This section describes a search among 9 crystals that contain boron for an effective hole mass of 0.280 mₑ, allowing 0.030 mₑ. Candidates are calculated one at a time with r2SCAN in VASP.

We begin from the band gap of the candidates, taken from earlier calculations and given in the table that follows.

```
candidate         band gap (eV)
YB3O6 (Ibam)                5.6
Al3GaB2N6 (P31m)            4.5
AlGa2BP2N2 (Pm)             0.3
B5Sb2P3 (R3m)               0.4
GaB4N5 (R3m)                2.8
BP (zinc blende)            1.4
In4BP5 (Cm)                 0.5
InCu2BTe4 (I-4)             1.0
GaBSbP (P3m1)               0.9
```

Earlier results for crystals that contain boron show that those with a larger band gap mostly have a larger effective hole mass. We use this to guide the choice among the candidates.

For In4BP5, the first candidate, the calculation yields 0.171 mₑ. The result lies below the target, and we therefore turn to a crystal with a larger band gap: InCu2BTe4, whose band gap is 1.0 eV. It gives 0.204 mₑ. From a straight line through the two latest results, the target should be near a band gap of 2.2 eV. The nearest candidate left is GaB4N5, at 2.8 eV, with a result of 0.883 mₑ. A straight line through the last two results puts the target at a band gap of about 1.2 eV. Of the candidates left, BP comes nearest, at 1.4 eV, and it gives 0.267 mₑ. The result agrees with the target within the tolerance, so the search ends with this crystal.